Tuning the mean nearest-neighbour distance of PbSb2Te4 (R-3m) by varying the biaxial strain in the (0001) plane

For PbSb2Te4 (R-3m), which biaxial strain in the (0001) plane gives a mean nearest-neighbour distance of 3.1125 Å, to within 0.0020 Å? Calculations with LDA, run in CP2K 2026.2, will tell us. Calculations can only be run at the following settings: 0, +1.5, +3 and +4.5 %.

At 0 %, the first calculation gives 3.0662 Å.

The value so far is too low. Since stretching a crystal usually moves its atoms apart, the next setting should be +1.5 %, which gives 3.0812 Å.

From a straight line through the two most recent points, the target lies near +4.6 %. At +4.5 %, the nearest available setting, the result is 3.1121 Å.

The target of 3.1125 Å is met within the tolerance, and the search ends here.